# Finding the pressure that gives WMoO6 (P4/mmm) a target lattice parameter a

We search for the pressure that brings the lattice parameter a of WMoO6 (P4/mmm) to 3.745 Å within 0.003 Å, using PET-MAD-S 1.6 in UPET. Runs are available at 0, 2.5, 5, 7.5 and 10 GPa and at no other setting.

The first run, at 0 GPa, gives 3.793 Å.

It is known that pressure usually shortens the lattice parameters. As the present result is too high, the search continues with 5 GPa and finds 3.765 Å.

A straight line through the last two runs reaches the target at about 8.6 GPa. The nearest available setting, 7.5 GPa, gives 3.753 Å.

From the last two runs, a linear estimate puts the target at about 9.2 GPa. The run at 10 GPa, the nearest available setting, returns 3.740 Å.

Between 7.5 GPa and 10 GPa, two adjacent settings, the result passes through 3.745 Å. Neither setting comes within the tolerance, and the search ends here. 10 GPa lies closest with 3.740 Å. A straight line through both results meets the target at about 9.0 GPa.